## Selecting from crystals of space group P3m1 that contain selenium by maximum zone-centre phonon frequency without LO shift

This search aims to identify, among 13 crystals of space group P3m1 that contain selenium, one whose maximum zone-centre phonon frequency without LO shift equals 163.7 cm⁻¹ within 7.0 cm⁻¹. The maximum zone-centre phonon frequency without LO shift of each candidate is computed individually with PET-OMat-S in UPET 0.3.1. Values of the volume per atom from earlier calculations are available for all candidates and are collected below.

```
candidate,volume per atom (Å³)
Ca3SiSe,29.049
CdPbSe2,34.913
Mg3Cd3SeS5,25.215
Mg3Hg3Te5Se,34.406
MgCd3Te2Se2,32.466
Zn3Sn5SeS7,29.309
Zn6Se5S,23.061
MgHg3Te2Se2,33.079
Mn2SeS,24.285
MgZn3Te2Se2,27.581
Cd2TeSe,33.062
MgHg5Te3Se3,33.226
MgPb2Se2S,25.829
```

Earlier results for crystals of space group P3m1 that contain selenium show that those with a larger volume per atom mostly have a lower maximum zone-centre phonon frequency without LO shift. This guides the choice of candidates.

The search starts with Mg3Cd3SeS5, for which the calculation gives 365.1 cm⁻¹. As the value is too high, a candidate with a larger volume per atom is selected, namely Mg3Hg3Te5Se, with 34.406 Å³. Its result is 252.7 cm⁻¹. This is above the target, so a crystal with a larger volume per atom is taken next. The choice is CdPbSe2, whose volume per atom is 34.913 Å³, and it gives 163.8 cm⁻¹. With this result inside the tolerance, the search identifies this crystal as the one sought.